Matching a wanted minimum direct gap among crystals that contain scandium

Which of 14 crystals that contain scandium has a minimum direct gap of 1.11 eV, within 0.04 eV? To answer this, the candidates are calculated one at a time with rVV10 in VASP 6.6.1.

The table below lists the mean nearest-neighbour distance of each candidate. These values come from earlier calculations.

```
candidate           mean nearest-neighbour distance (Å)
Sc4GeTe7 (P-3m1)                                 2.9258
Sc2SnTe4 (R-3m)                                  2.9923
ScAlN2 (P4/mmm)                                  2.1754
Sc2GeTe4 (R-3m)                                  2.9381
ScZnGaO4 (R3m)                                   1.9958
ScGe2SbTe5 (P3m1)                                2.9688
Sc2CCl2 (P-3m1)                                  2.4504
MgSc2Se4 (R-3m)                                  2.5721
ScAl2In2N5 (R3m)                                 2.0005
Sc2Ge2O5 (P-3m1)                                 2.2235
ScSbSe3 (R3m)                                    2.7621
Sc2Ge2Te5 (P-3m1)                                2.9610
Sc2Ge2Se2S3 (P3m1)                               2.6782
ScPbAsI2 (P-6m2)                                 3.0208
```

Earlier results for crystals that contain scandium show that those with a larger mean nearest-neighbour distance mostly have a smaller minimum direct gap. This guides the choice.

1. The search begins with Sc2SnTe4, which gives 0.76 eV.
2. This lies below the target. A crystal with a smaller mean nearest-neighbour distance is tried next: Sc2Ge2Se2S3, at 2.6782 Å. The result is 0.98 eV.
3. A linear estimate from the last two results places the target near a mean nearest-neighbour distance of 2.4926 Å. The closest remaining candidate is Sc2CCl2 (2.4504 Å). It gives 1.12 eV.

That matches the target. No further crystal needs to be checked.